Finding the biaxial strain in the (001) plane that gives Ge4SnSe5 (Cm) a chosen volume per atom

Using CP2K 2026.2 with LDA, we search for the biaxial strain in the (001) plane at which the volume per atom of Ge4SnSe5 (Cm) equals 21.97 Å³ within 0.03 Å³. The set of available settings is limited to -3, -2, -1 and 0 %.

A first run at 0 % yields 22.48 Å³. Our value is too high. It is known that stretching a crystal usually gives it more volume, so the search continues with -1 %. This gives 22.29 Å³. A straight line through the last two runs reaches the target at about -2.7 %. The nearest available setting is -3 %, which gives 21.98 Å³. This is within the tolerance, so the search stops here.